**The pressure at which Li3Sb (Fm-3m) has the wanted minimum direct gap**

I looked for the pressure at which the minimum direct gap of Li3Sb (Fm-3m) hits 3.94 eV (tolerance 0.03 eV), using PBE0@PBE in GPAW 26.7.0. Geometries come from an earlier relaxation with r2SCAN. Runs are only available at 0, 1.5, 3 and 4.5 GPa.

At 0 GPa the result is 3.66 eV.

1.5 GPa comes next, because the first run sat at the limit of the settings and fell short, leaving only one side. It gives 3.94 eV.

That is close enough, so the search stops after two runs.